Which of 10 films with (11-20) faces that contain arsenic has an electron affinity of 4.198 eV, within 0.020 eV? To answer this, candidates are calculated one after another using PBEsol in GPAW.

Earlier calculations give the following values of mean nearest-neighbour distance for the candidates.

| candidate | crystal structure | film | mean nearest-neighbour distance (Å) |
|---|---|---|---|
| GaBAs2(11-20) | R3m | 7.4 Å | 2.149 |
| GaAs(11-20) | wurtzite | 8.0 Å | 2.437 |
| Cd2AsCl(11-20) | R3m | 6.6 Å | 2.513 |
| BeGeAs2(11-20) | P3m1 | 3.8 Å | 2.229 |
| Al2AsP(11-20) | R3m | 17.8 Å | 2.381 |
| Al3As2P(11-20) | P3m1 | 7.9 Å | 2.391 |
| ZnGeAsP(11-20) | R3m | 3.9 Å | 2.287 |
| Al2Ga2InAs5(11-20) | R3m | 8.1 Å | 2.463 |
| GaAlAs2(11-20) | R3m | 10.0 Å | 2.448 |
| Al3AsPN(11-20) | P3m1 | 5.5 Å | 2.116 |

For films with (11-20) faces that contain arsenic, previous results indicate that the electron affinity is mostly smaller where the mean nearest-neighbour distance is larger, and the search makes use of this.

The search starts with Al2Ga2InAs5(11-20), which gives 4.136 eV. With the value below the target, a candidate with a smaller mean nearest-neighbour distance is needed, and GaAs(11-20) (2.437 Å) gives 3.851 eV. The result for GaAs(11-20) moved away from the target, against the rule of thumb, so the mean nearest-neighbour distance is evidently not the only factor. The search continues. With the value below the target, a candidate with a smaller mean nearest-neighbour distance is needed, and BeGeAs2(11-20) (2.229 Å) gives 4.200 eV. The result is within tolerance of the target, which identifies this as the crystal sought.